We search for the biaxial strain in the (001) plane that sets the volume per atom of MgO (rock salt) to 9.344 Å³ within 0.010 Å³. Each run uses rigid-ion Morse in LAMMPS. Calculations are available only at -2.4, -1.6, -0.8 and 0 %.

We start at 0 %. This gives 9.530 Å³. The current result is too high. It is known that stretching a crystal usually gives it more volume. This points to −0.8 %, which yields 9.433 Å³.

A straight line through the last two runs reaches the target near −1.53 %. The nearest available setting is −1.6 %. It gives 9.338 Å³. This agrees with the target within the tolerance, and the search ends.